The task is to identify which of 13 crystals that contain titanium has a phonon-limited resistivity at 300 K of 21.23 μΩ cm, within 1.00 μΩ cm. The phonon-limited resistivity at 300 K is calculated with r2SCAN in the unnamed plane-wave code, one candidate at a time. The Drude plasma energy of each candidate is known from earlier calculations and is listed below.

```json
[
  {"candidate": "TiWSi2Ge2", "structure": "F222", "Drude plasma energy (eV)": 3.33},
  {"candidate": "Ti2N", "structure": "rutile", "Drude plasma energy (eV)": 3.91},
  {"candidate": "TiMoSi4", "structure": "F222", "Drude plasma energy (eV)": 3.22},
  {"candidate": "TiNbMo2", "structure": "F-43m", "Drude plasma energy (eV)": 7.55},
  {"candidate": "TiTaN", "structure": "P4/nmm", "Drude plasma energy (eV)": 3.68},
  {"candidate": "ZrTiCN", "structure": "R3m", "Drude plasma energy (eV)": 6.10},
  {"candidate": "TiW", "structure": "Fd-3m", "Drude plasma energy (eV)": 6.88},
  {"candidate": "TiAlW2", "structure": "P4/mmm", "Drude plasma energy (eV)": 4.93},
  {"candidate": "TiAg", "structure": "P-3m1", "Drude plasma energy (eV)": 2.51},
  {"candidate": "Ti3Ru2W", "structure": "P4/mmm", "Drude plasma energy (eV)": 5.60},
  {"candidate": "HfTiSi3Ge", "structure": "C2", "Drude plasma energy (eV)": 5.49},
  {"candidate": "TiTa2W", "structure": "Heusler", "Drude plasma energy (eV)": 7.53},
  {"candidate": "TiAl2Ag", "structure": "P-6m2", "Drude plasma energy (eV)": 3.85}
]
```

Earlier results for crystals that contain titanium show that those with a higher Drude plasma energy mostly have a lower phonon-limited resistivity at 300 K. This guides the choice of candidates.

1. The first candidate is TiNbMo2, with a calculated phonon-limited resistivity at 300 K of 13.37 μΩ cm.
2. The value is below the target. A lower Drude plasma energy is therefore sought, and TiW (6.88 eV) is calculated next, giving 21.31 μΩ cm.

Accordingly, this is the crystal sought, and the search is concluded.